Here is a search problem. Which of these 9 single layers that contain iodine has an energy above the bulk of 0.225 J/m² to within 0.008 J/m²? We answer it with Quantum ESPRESSO at the rev-vdW-DF2 level, one candidate after another.

From earlier calculations we already know the mean nearest-neighbour distance of every candidate:

```
candidate,mean nearest-neighbour distance (Å)
TlAuI4,2.8197
YCI,2.2539
SrPbPI,2.9931
CdI2,3.0113
TiAsI,2.6303
SbI3,3.0488
PbIBr,3.1241
Ge2IN,2.1835
SnPbI6,2.9509
```

Among single layers that contain iodine, a larger mean nearest-neighbour distance has mostly gone with a lower energy above the bulk in earlier results, which tells us where to look.

The first candidate is SbI3. Its energy above the bulk comes out as 0.195 J/m².

Being below the target, the result points to a smaller mean nearest-neighbour distance. For SnPbI6 (mean nearest-neighbour distance 2.9509 Å), the calculation gave 0.225 J/m².

This crystal meets the target, and we have found it after two runs.